Goal: find which of 11 crystals that contain oxygen has a band gap of 6.2 eV, within 0.1 eV. The band gap is calculated for one candidate at a time with PBEsol+D3 in SIESTA. Structures were relaxed beforehand with r2SCAN.

For guidance, the known mean atomic mass of all candidates:

```
candidate,mean atomic mass (u)
CdSnO2 (Pmn2_1),65.8
Al2O3 (R-3c),20.4
SiGeSn2O8 (Pmmm),38.8
SrSnO3 (P6_3mc),50.9
RbSn2N3O12 (R-3),30.9
Ga2In2GeO8 (C2/m),43.8
RbSn2Sb3O12 (R-3),48.9
MgZnO2 (Cm),30.4
MgZnCd2O4 (Amm2),47.3
SiGe2SnO8 (C2/m),35.0
MgCd3O4 (Amm2),53.2
```

Earlier results for crystals that contain oxygen show that those with a higher mean atomic mass mostly have a smaller band gap. This guides the choice.

Starting with SiGeSn2O8: 0.9 eV. Since the value is too low, Al2O3 is tried next for its lower mean atomic mass of 20.4 u. It gives 6.2 eV. That matches the target of 6.2 eV within the tolerance. Search done after two runs.